Screening of crystals that contain cadmium for a target minimum direct gap

The 11 candidates are crystals that contain cadmium, and the aim is a minimum direct gap of 1.15 eV within 0.10 eV. Calculations use HSE06 in VASP 6.6.1, one candidate per run. The crystal structures had been relaxed with a different method, r2SCAN, before these calculations. Known in advance for all candidates is the mean atomic mass, given in the following table.

```
candidate           structure  mean atomic mass (u)
Zn3CdS4                 P-43m                  54.6
Mg3Cd2O5                 R-3m                  37.8
TlCd2AgSe4              I-42m                 106.6
CdGeTeS                   R3m                  86.2
TiCdCu2Te4              I-42m                  99.7
ScAlCd4O7            P6_3/mmc                  48.7
Cd2SeS                   Pmmn                  84.0
Cd2HgTe3                 Imm2                 134.7
MgCdSeS                  Pmm2                  61.9
BeCd5Te4Se2              P3m1                 103.3
CsCdCl3      cubic perovskite                  70.3
```

Previous results for crystals that contain cadmium indicate that a higher mean atomic mass mostly comes with a smaller minimum direct gap. Candidates were chosen with this in mind. First candidate: Zn3CdS4. Result: 2.96 eV. Since the last value exceeds the target, a candidate with a higher mean atomic mass is chosen. TiCdCu2Te4 (99.7 u) gives 1.36 eV. The last two results, joined by a straight line, point to a mean atomic mass of about 105.6 u. Nearest among those left is TlCd2AgSe4 (106.6 u), which gives 0.68 eV. A straight line through the last two points meets the target at a mean atomic mass of about 101.8 u. BeCd5Te4Se2 is taken as nearest, at 103.3 u, and gives 1.11 eV. The crystal sought has been found.